Tuning the volume per atom of TaNbN2 (Pmm2) by biaxial strain in the (100) plane

The aim is to find the biaxial strain in the (100) plane at which the volume per atom of TaNbN2 (Pmm2) reaches 11.04 Å³, within 0.03 Å³. This is determined by a series of PET-MAD-S 1.6 calculations in UPET 0.3.1. Within this study, a crystal can be evaluated at -1.2, 0, +1.2 and +2.4 % only.

The initial setting is 0 %. This gives 10.84 Å³.

So far the value is too low. It is known that stretching a crystal usually gives it more volume. The search therefore moves to +1.2 %, and the result is 11.06 Å³.

With this result inside the tolerance, the search is complete after two runs.

Exactly 11.04 Å³ would, by interpolation between the runs, correspond to a setting of about +1.09 %.